Which of 12 crystals that contain platinum has a mean nearest-neighbour distance of 2.761 Å, to within 0.030 Å? I answer it with SCAN in VASP, one candidate after another.

I start from the known mean atomic mass of the candidates, listed here.

| candidate | structure | mean atomic mass (u) |
|---|---|---|
| Ti2Al2Cu2PtRh | P-4m2 | 72 |
| Ti4NiPt3Ge4 | R3m | 94 |
| Zr4NiPt3Ge4 | R3m | 108 |
| PdPtTe2 | P-3m1 | 139 |
| CoNi6Pt | R-3m | 76 |
| CoPtSi | half-Heusler | 94 |
| K2PtF6 | P-3m1 | 43 |
| FeCo2Pt | C2/m | 92 |
| CoPtO2 | R-3m | 72 |
| Ag2PtI3Br | Amm2 | 124 |
| PtTe | NiAs type | 161 |
| Ag2PtF6 | P-3m1 | 58 |

I let earlier results for crystals that contain platinum guide the choice. In those, the mean nearest-neighbour distance is mostly larger where the mean atomic mass is higher. For Zr4NiPt3Ge4, the first candidate, the mean nearest-neighbour distance comes out at 2.594 Å. The value is too low. Next is Ag2PtI3Br, with a higher mean atomic mass of 124 u, and it gives 2.675 Å. The linear estimate from the last two results points to a mean atomic mass of about 141 u. PdPtTe2 is nearest among those left, with 139 u, and comes out at 2.772 Å. That is within the tolerance, so this is the crystal the search was for.